Strain along the line at right angles to a shortest lattice vector under uniaxial stress as a means of setting the minimum direct gap of MoSeS (single layer)

The aim is to find the strain along the line at right angles to a shortest lattice vector under uniaxial stress at which MoSeS (single layer) has a minimum direct gap of 1.689 eV, to within 0.005 eV. Calculations were carried out with LDA in VASP. Calculations are available only at -0.8, 0, +0.8 and +1.6 %.

At +0.8 %, the initial calculation yields 1.720 eV. This is above the target. Since a single run does not show which direction to take, a second run is made at −0.8 %, giving 1.794 eV.

A linear estimate from the last two results places the target near +1.47 %, so the next run is made at +1.6 %, yielding 1.687 eV. This result is close enough to the target, within the stated tolerance, and the search ends at this point.